Question: at which strain along [111] under uniaxial stress does the volume per atom of BaSnO3 (cubic perovskite) reach 14.640 Å³, within 0.005 Å³? We answer this with CHGNet 0.3.0 calculations in the chgnet package. The list of possible settings is fixed: -1, -0.5, 0, +0.5 and +1 %. Runs at other settings are not possible.

We start at −0.5 %. The result is 14.662 Å³.

So far the result is too high. From physics, stretching a crystal usually gives it more volume. The next setting is chosen on the side this points to. −1 % gives 14.638 Å³. The result falls within the tolerance. The search is done, with two runs in total.